This search aimed to find, among 13 crystals of space group I4/mmm that contain silicon, one whose linear thermal expansion coefficient at 300 K came within 0.50 ×10⁻⁶/K of 9.37 ×10⁻⁶/K. Each candidate was calculated in turn with PET-OMAD-S using UPET 0.3.1. The table below lists the bulk modulus of the candidates, as obtained in earlier calculations.

| candidate | bulk modulus (GPa) |
|---|---|
| LaOs2Si2 | 137.87 |
| BaZn2Si2 | 66.26 |
| SrAg2Si2 | 77.71 |
| LuRu2Si2 | 158.99 |
| SrCd2Si2 | 60.32 |
| SrPd2Si2 | 95.36 |
| YCo2Si2 | 148.61 |
| YOs2Si2 | 158.64 |
| SrCo2Si2 | 87.95 |
| LuPd2Si2 | 133.90 |
| CaPd2Si2 | 108.76 |
| TaSi2 | 173.07 |
| CaRh2Si2 | 124.60 |

In selecting candidates, I relied on the trend found earlier for crystals of space group I4/mmm that contain silicon: those with a higher bulk modulus mostly showed a smaller linear thermal expansion coefficient at 300 K.

The search began with CaPd2Si2, which gave 14.59 ×10⁻⁶/K. This was too high, so a crystal with a higher bulk modulus was tried next: YCo2Si2, with a bulk modulus of 148.61 GPa. It gave 8.20 ×10⁻⁶/K. A linear estimate from the last two results put the target near a bulk modulus of 141.31 GPa. The closest remaining candidate was LaOs2Si2 (137.87 GPa), which gave 7.15 ×10⁻⁶/K. With LaOs2Si2, the value moved further from the target, against expectation. This indicated that other factors besides the bulk modulus played a part, and the search continued. Since the result was too low, the next candidate was chosen with a lower bulk modulus. This was CaRh2Si2 (124.60 GPa), which gave 9.13 ×10⁻⁶/K. This was the crystal that had been sought, and the search ended there.